For Ca (bcc), the pressure depends on the volume per atom. The aim is to find the setting that gives 1.4 GPa within a tolerance of 0.2 GPa, and BLYP calculations in the unnamed plane-wave code are used for this. The settings at which a calculation may be performed are restricted to 37.284, 38.979, 40.674, 42.369, 44.061 and 45.758 Å³.

The first run, at 45.758 Å³, gives -1.0 GPa. It is known that a smaller volume means a higher pressure. With the current value too low, the setting is therefore moved to 40.674 Å³, and 0.7 GPa is obtained. Drawing a straight line through the two most recent results places the target at about 38.6 Å³. The calculation is carried out at 38.979 Å³, the setting closest to this, giving 1.5 GPa. The result agrees with the target within the tolerance, so the search is stopped after three runs.